Using VASP 6.6.1 and PBE, the minimum optical phonon frequency is calculated for candidates from a set of 9 crystals of space group Imm2, one at a time, until a value within 5.00 cm⁻¹ of 57.08 cm⁻¹ is found.

Earlier calculations give the following values of volume per atom for the candidates.

```
candidate  volume per atom (Å³)
Cd3Se2S                    28.5
Al2GaAs3                   23.6
TiMoP2                     14.8
GaIn2P3                    24.5
Si3GeSn2                   25.9
GaIn2N3                    14.5
AlGa2N3                    11.4
GaIn2As3                   27.6
Cd4HgTe5                   36.4
```

Earlier results for crystals of space group Imm2 show that those with a larger volume per atom mostly have a lower minimum optical phonon frequency. This guides the choice of candidates. For GaIn2As3, the first crystal calculated, the minimum optical phonon frequency comes out as 50.47 cm⁻¹. Since the value falls short of the target, the search moves to a smaller volume per atom. Si3GeSn2, at 25.9 Å³, gives 58.55 cm⁻¹. This crystal is the one sought, and the search ends.